Using the unnamed code and rVV10, we search for the pressure at which ReMoTe4 (P-6m2) reaches a lattice parameter c of 13.457 Å within 0.020 Å. Calculations are available only at the following settings: 0, 1, 2, 3 and 4 GPa.

To start, we try 0 GPa, which gives 13.861 Å. The value so far is too high. Because pressure usually shortens the lattice parameters, the next setting should lie on the side this indicates, so we try 2 GPa. It gives 13.565 Å. Fitting a straight line to the last two results puts the target at roughly 2.7 GPa. Running at 3 GPa, the nearest setting, gives 13.457 Å. This is within the tolerance, so the search ends.